### Searching crystals with the wurtzite structure for a wanted band gap

Using Quantum ESPRESSO with rSCAN, candidates from 8 crystals with the wurtzite structure are calculated one by one until the band gap matches 1.412 eV within 0.200 eV. Before these calculations, the structures had been relaxed with another method, PBEsol.

Each candidate's mean atomic mass is given below. It does not need to be calculated:

| candidate | mean atomic mass (u) |
|---|---|
| CuH | 32 |
| AlN | 20 |
| BN | 12 |
| CdS | 72 |
| AgH | 54 |
| ZnS | 49 |
| SiC | 20 |
| AuH | 99 |

To pick the next candidate, we use a trend seen in earlier results for crystals with the wurtzite structure: a higher mean atomic mass mostly comes with a smaller band gap.

As a first candidate, BN gives 5.784 eV.

With the value above the target, CdS is chosen for its higher mean atomic mass of 72 u. It yields 1.495 eV.

This crystal matches the target of 1.412 eV within the tolerance, so it is the one we were looking for.